**A search over crystals of space group P3m1 that contain nitrogen for a set mean nearest-neighbour distance**

This example searches among 11 crystals of space group P3m1 that contain nitrogen. The goal is a mean nearest-neighbour distance of 1.92 Å, within 0.01 Å. Each run calculates one candidate with PBE+rVV10L in VASP 6.6.1.

The table lists the known mean atomic mass of each candidate.

```
candidate,mean atomic mass (u)
Zn2NCl,45
InAlN2,42
YGaInN3,53
Zn2BrN,56
AlBN2,16
Zn2IN,68
Hf2MoCN2,82
ScAlN2,25
YAlInN3,45
GaAlN2,31
YScInN3,48
```

What do earlier results tell us? For crystals of space group P3m1 that contain nitrogen, the mean nearest-neighbour distance is mostly larger when the mean atomic mass is higher. We pick candidates with this in mind. The search begins with YAlInN3, which gives 2.25 Å. The value exceeds the target. Next is AlBN2, with a lower mean atomic mass, namely 16 u. The calculation gives 1.65 Å. A linear estimate from the last two results gives a mean atomic mass of about 29 u. Among the crystals left, GaAlN2 is nearest, at 31 u. There we get 1.92 Å. Done. GaAlN2 gives 1.92 Å, which meets the target of 1.92 Å.